Finding the strain along [100] under uniaxial stress that gives TiAl (P4/mmm) a target transverse strain

We determine the strain along [100] under uniaxial stress at which TiAl (P4/mmm) has a transverse strain of -0.6 %. The tolerance is 0.1 %. Calculations use PBE as implemented in CP2K 2026.2. Calculations are available only at -2, -1, +1 and +2 %.

At +1 %, the first calculation yields -0.3 %. The result to date is too high. The next step follows from the fact that a crystal that is stretched in one direction usually shrinks across it. Setting +2 % gives -0.6 %. This is within the tolerance, so no further run is needed.